Search over biaxial strain in the (001) plane for a given volume per atom of ZrTiPb2O6 (P4mm)

The question addressed here is at which biaxial strain in the (001) plane the volume per atom of ZrTiPb2O6 (P4mm) comes to 13.549 Å³, allowing a deviation of 0.008 Å³. Calculations with PBEsol, run in VASP, are used to answer it. Calculations in this data set can be run only at -0.8, 0, +0.8 and +1.6 %, and no intermediate settings are available.

The first run, at 0 %, gives 13.422 Å³. The value so far was too low, and since stretching a crystal usually gives it more volume, the search moved to +1.6 %, which gave 13.550 Å³. That result lies close enough to the target of 13.549 Å³, and no further runs were needed. An interpolation between the runs places the setting for exactly 13.549 Å³ at about +1.587 %.